Which of 17 crystals that contain aluminium has a formation energy of -1.0659 eV/atom, within 0.0600 eV/atom? The formation energy is calculated with PBE in VASP, one candidate at a time. The mean nearest-neighbour distance of each candidate is known from earlier calculations:

```
candidate    structure  mean nearest-neighbour distance (Å)
Sc4AlN5         I4/mmm                                 2.15
Lu4AlGa3O12         R3                                 2.04
YScAlInN4         P2/m                                 2.21
AlCu2Pt           P2/m                                 2.61
AlGa2In3P6        P31m                                 2.43
MgAl2S4         spinel                                 2.43
AlBi3O6             R3                                 2.08
YScAl3N5          Imm2                                 2.09
VAlCoCu           P4mm                                 2.50
AlInCu2O4         Imm2                                 1.91
AlIn3AsN3         Pmmm                                 2.24
Al2GaN3             Pm                                 1.91
Al4CoNi2Rh        Pmmm                                 2.51
Sc2AlAg5          R-3m                                 2.83
NbAlN             P31m                                 2.07
AlCo              Pmm2                                 2.43
TiAl2Co           R-3m                                 2.57
```

For crystals that contain aluminium, earlier results suggest that mean nearest-neighbour distance and formation energy rise together: a larger mean nearest-neighbour distance usually means a higher formation energy. This is how the candidates are chosen.

For VAlCoCu, the first candidate, the result is -0.2136 eV/atom.

That is above the target, so the next candidate has a smaller mean nearest-neighbour distance: AlIn3AsN3, at 2.24 Å. It gives 0.2688 eV/atom.

For AlIn3AsN3 the value went the wrong way. This shows that mean nearest-neighbour distance is only a rough guide, and the search continues. Since the value lies above the target, we take AlInCu2O4, whose mean nearest-neighbour distance is smaller at 1.91 Å. Its result is -1.5492 eV/atom.

From the last two results, a straight line meets the target at a mean nearest-neighbour distance of roughly 2.00 Å. Among those left, Lu4AlGa3O12 is nearest with 2.04 Å, and its result is -2.8018 eV/atom.

The result for Lu4AlGa3O12 moved away from the target, against the rule of thumb. So mean nearest-neighbour distance alone does not settle it, and the search goes on. Since the value lies below the target, we take YScAlInN4, whose mean nearest-neighbour distance is larger at 2.21 Å. Its result is -1.0169 eV/atom.

That matches the target -1.0659 eV/atom within the tolerance, and the search ends after five runs.